For Ag3Au (Cmmm), we look for the strain along [001] under uniaxial stress that gives a volume per atom of 17.926 Å³, to within 0.006 Å³. Each run is a PBE calculation in VASP 6.6.1. Only the settings -1.5, 0, +1.5 and +3 % are open to calculation, and no values in between can be tried.

The search opens with a run at -1.5 %, which gives 17.730 Å³. So far the value is too low. Physics gives a clear hint here: stretching a crystal usually gives it more volume. Following that hint, we move to +1.5 % and obtain 17.913 Å³. The last step went the right way but not far enough, so we go on to +3 %. This gives 17.941 Å³. Here the search cannot succeed. The target of 17.926 Å³ falls between the results for the adjacent settings +1.5 % and +3 %, and neither is within the tolerance. The nearer result belongs to +1.5 % and is 17.913 Å³. A straight-line estimate puts the target at about +2.2 %.